### Target density within crystals that contain selenium

Which of these 10 crystals that contain selenium has a density of 6.013 g/cm³, give or take 0.100 g/cm³? We work through them one by one with r2SCAN+D4 runs in VASP.

We already have the mean atomic mass for all candidates, listed here:

| candidate | structure | mean atomic mass (u) |
|---|---|---|
| Al4Se3S | P3m1 | 47.1 |
| In2SeS | P-6m2 | 85.2 |
| GaSbTe2Se | R3m | 105.1 |
| Al2SeS | P-6m2 | 41.2 |
| In2Se2S | P3m1 | 83.9 |
| Mg3Te2Se | P3m1 | 67.8 |
| Si2SeS3 | P-3m1 | 38.6 |
| Ga4Se3S | P3m1 | 68.5 |
| Sb2Te2Se | R3m | 115.5 |
| Mg2SbSe2 | P6_3/mmc | 65.7 |

Among crystals that contain selenium, a higher mean atomic mass mostly goes with a higher density in earlier results. We use that to guide the choice.

1. First candidate: Ga4Se3S, with a density of 4.772 g/cm³.
2. That falls short. Trying a higher mean atomic mass with In2SeS (85.2 u) gives 5.000 g/cm³.
3. Below target. Next is GaSbTe2Se, with a higher mean atomic mass (105.1 u). Result: 6.159 g/cm³.

Stopping the search for now, with the target of 6.013 g/cm³ not reached. Based on the rule behind the search and the results in hand, the crystal would need a mean atomic mass in the range 85.2 u to 105.1 u, and none of the remaining candidates is in that range. The closest value came from GaSbTe2Se: 6.159 g/cm³.